This search aimed to find the pressure that brings the basal-plane product of resistivity and mean free path of Y (hcp) to 15.209 ×10⁻¹⁶ Ω m², within 0.200 ×10⁻¹⁶ Ω m². All runs used PBE in Quantum ESPRESSO. Runs were only possible at 0, 2, 4 and 8 GPa.

Starting at 4 GPa, we obtained 13.116 ×10⁻¹⁶ Ω m².
The value was below the target. Since the direction was not yet known, we tried 8 GPa next and got 11.979 ×10⁻¹⁶ Ω m².
The step had gone in the wrong direction, so we tried 0 GPa on the other side. The result was 15.164 ×10⁻¹⁶ Ω m².
That result met the target of 15.209 ×10⁻¹⁶ Ω m², and no further runs were made.